### Screening of crystals of space group P-3m1 that contain copper for a target mean nearest-neighbour distance

Calculations with PET-OMat-S in UPET are made, candidate by candidate, to find which of 9 crystals of space group P-3m1 that contain copper reaches a mean nearest-neighbour distance of 2.5613 Å within 0.0100 Å.

Known values of mean atomic mass for all candidates are given in the following table.

| candidate | mean atomic mass (u) |
|---|---|
| Li2CuI3 | 76.4 |
| AlCu2Ag | 65.5 |
| CuAg2AuSn2 | 118.9 |
| Li2CuCl3 | 30.6 |
| CuAu3Sn4 | 141.2 |
| AlCoCu2 | 53.3 |
| Ti3Cu2Mo | 61.1 |
| NiCuSb2 | 91.4 |
| Li2CuBr3 | 52.9 |

Earlier results for crystals of space group P-3m1 that contain copper show that those with a higher mean atomic mass mostly have a larger mean nearest-neighbour distance. For crystals of space group P-3m1 that contain copper, this is used to guide the choice.

Calculation of the first candidate, Li2CuBr3, yields 2.7195 Å.

As the last value lies above the target, Li2CuCl3, with a lower mean atomic mass of 30.6 u, follows. It yields 2.5623 Å.

This is the crystal that was looked for. The search is concluded after two runs.